The aim is to find the pressure at which MoC (WC type) has a Fermi velocity of 5.77 ×10⁵ m/s, within 0.02 ×10⁵ m/s. Method: PBE in Quantum ESPRESSO. Calculations can be done at 0, 5, 10, 15 and 20 GPa and at no other setting.

The first run, at 5 GPa, gives 5.64 ×10⁵ m/s.

This falls short of the target. To find the direction, a second run is made at 10 GPa. The result is 5.72 ×10⁵ m/s.

A straight line through the two latest runs points to about 13.1 GPa. The run at 15 GPa, closest to it, gives 5.80 ×10⁵ m/s.

No setting meets the target. 10 GPa and 15 GPa are neighbours, and the target lies between their results, but neither is within the tolerance. The closest is 15 GPa, with 5.80 ×10⁵ m/s. A straight line between the two results reaches 5.77 ×10⁵ m/s at about 13.1 GPa.

The runs, in the order in which they were carried out, are as follows.

```
pressure (GPa),mean Fermi velocity (×10⁵ m/s)
5,5.64
10,5.72
15,5.80
```